Target: a mean nearest-neighbour distance of 1.927 Å for MnGeO3 (R-3), within 0.001 Å. Setting to vary: biaxial strain in the (0001) plane. Each value is calculated with PBEsol in GPAW 26.7.0. The setting is limited to a fixed set. It can take -1.5, -1, -0.5 and 0 %, and nothing in between.

At -0.5 %, the first run gives 1.924 Å. The current result is too low. We know that stretching a crystal usually moves its atoms apart. So we move to 0 %. The result there is 1.928 Å. Close enough. The search stops after two runs.